To find which of 11 crystals that contain caesium reaches a minimum direct gap of 4.574 eV within 0.100 eV, the minimum direct gap is calculated for one candidate after another with HSE06@PBE in GPAW. The crystal structures had been relaxed beforehand with PBE.

The mean atomic mass of each candidate is already known and is listed below.

```
candidate           structure  mean atomic mass (u)
Cs3ICl2                 P-6m2                 99.42
Cs5LiS6                  Amm2                 71.99
CsLiBrCl                  R3m                 63.80
CsBiF6                    R-3                 56.98
Cs2Pb2I3Br3              Pmm2                130.06
CsPbF3                 I4/mcm                 79.42
CsLuS2                   R-3m                 93.00
CsBa2AsCl2              P-6m2                 92.23
CsSnBr3      cubic perovskite                 98.27
CsKBr2                   R-3m                 82.95
Cs2Se5             P2_12_12_1                 94.38
```

In earlier results for crystals that contain caesium, the minimum direct gap is mostly smaller when the mean atomic mass is higher. This is used to choose the next candidate.

First calculated: Cs2Pb2I3Br3, at 2.137 eV.

To bring the value up, Cs3ICl2 is taken next, with a lower mean atomic mass of 99.42 u. It gives 4.607 eV.

This is the crystal that was looked for, after two runs.